For SnSiO4 (Cmmm) I look for the biaxial strain in the (001) plane at which the density comes to 5.572 g/cm³, within 0.010 g/cm³, using rev-vdW-DF2 calculations in CP2K. I can only run the calculation at -1.5, -0.75, 0, +0.75 and +1.5 %, so I will restrict the search to these settings.

Starting at 0 %, I find 5.687 g/cm³. Since the value is too high and stretching a crystal usually lowers its density, I shift to +0.75 %. The result there is 5.630 g/cm³.

A straight line through the last two runs reaches the target at about +1.51 %. The nearest setting available is +1.5 %, which gives 5.572 g/cm³. This is close enough to the target of 5.572 g/cm³, and the search ends after three runs.